Search over biaxial strain in the (010) plane for a target density of HfCo2PdSi4 (Pm)

At which biaxial strain in the (010) plane does the density of HfCo2PdSi4 (Pm) reach 7.750 g/cm³, within 0.004 g/cm³? Calculations with PBE in CP2K 2026.2 are used to find it. Calculations are limited to -2.25, -1.5, -0.75 and 0 %.

At −1.5 %, the result is 7.732 g/cm³.

The search moves to −2.25 %, because the value is too low and stretching a crystal usually lowers its density. At −2.25 % the result is 7.750 g/cm³.

This is within the tolerance, and the search ends after two runs.